The goal is a volume per atom of 19.141 Å³, within 0.050 Å³, for SrAlGeH (P3m1). The setting to adjust is the biaxial strain in the (10-10) plane, and each run uses r2SCAN in VASP 6.6.1. Keep in mind that calculations are possible at -1, 0, +1 and +2 % only.

At 0 %, the first run gives 19.417 Å³. So far the result is too high, and it is known that stretching a crystal usually gives it more volume. The search therefore continues with -1 % and obtains 19.118 Å³. That is close enough to 19.141 Å³ to lie within the tolerance, so the search stops after two runs. For exactly 19.141 Å³, interpolation between the runs gives a setting of about -0.92 %.